At which biaxial strain in the (001) plane does the maximum zone-centre phonon frequency without LO shift of Zn2SeS (P-4m2) reach 260 cm⁻¹, within 1 cm⁻¹? Calculations with PBE in VASP answer this. The accessible settings are limited to -1, 0, +1 and +2 %.

At 0 %, the first result is 270 cm⁻¹.

The result exceeds the target, and one run cannot show the way, so a run at +2 % follows. It yields 261 cm⁻¹. The target 260 cm⁻¹ is met within the tolerance, which ends the search after two runs.